The task is to identify which of 13 crystals of space group Cmmm has a transverse speed of sound of 1.9 km/s, within 0.1 km/s. The transverse speed of sound is calculated with PBEsol in GPAW 26.7.0, one candidate at a time. The table below lists the mean nearest-neighbour distance of the candidates, taken from earlier calculations.

| candidate | mean nearest-neighbour distance (Å) |
|---|---|
| AgPd3 | 2.7451 |
| AuPd3 | 2.7839 |
| KAl2TlH8 | 1.8926 |
| WMoSi2Ge2 | 2.6257 |
| NbMo3 | 2.7010 |
| NbW3 | 2.7256 |
| HfSiO4 | 1.8550 |
| TiSi | 2.6190 |
| ScZrNi4Si4 | 2.3790 |
| LuTaO4 | 2.0160 |
| TiSiO4 | 1.8313 |
| MgCdF4 | 2.0393 |
| ZrHfO4 | 2.0892 |

In earlier results for crystals of space group Cmmm, the crystals with a larger mean nearest-neighbour distance mostly have a lower transverse speed of sound. The search makes use of this. The first candidate is KAl2TlH8, with a calculated transverse speed of sound of 2.4 km/s. The value is above the target. A larger mean nearest-neighbour distance is therefore sought, and ZrHfO4 (2.0892 Å) is calculated next, giving 3.7 km/s. The value obtained for ZrHfO4 runs counter to the rule of thumb and lies further from the target. Other influences besides the mean nearest-neighbour distance are thus at work, and the search goes on. Since the result is too high, the search moves to a larger mean nearest-neighbour distance. The candidate NbW3, whose mean nearest-neighbour distance is 2.7256 Å, gives 2.8 km/s. As the result exceeds the target, the next candidate should have a larger mean nearest-neighbour distance. AuPd3, at 2.7839 Å, is chosen and yields 1.9 km/s. This crystal therefore meets the target of 1.9 km/s, and the search concludes after four runs.